Searching over the biaxial strain in the (0001) plane for a wanted mean nearest-neighbour distance of NiPtTe2 (R3m)

We look for the biaxial strain in the (0001) plane at which NiPtTe2 (R3m) has a mean nearest-neighbour distance of 2.5190 Å. A result within 0.0020 Å of this counts as a match. All runs use PBEsol in VASP. To answer this, we work with a short list of settings: -1.6, -0.8, 0, +0.8 and +1.6 %. No other settings can be used for the runs.

We begin at 0 %. This first run gives 2.5326 Å. Let us use what we know from physics. The current value is too high, and stretching a crystal usually moves its atoms apart. That points us toward -1.6 %, and the calculation gives 2.5178 Å. This is close enough to the target of 2.5190 Å, so the search ends after two runs. Interpolating between our results, we find that the value would be exactly 2.5190 Å at about -1.470 %.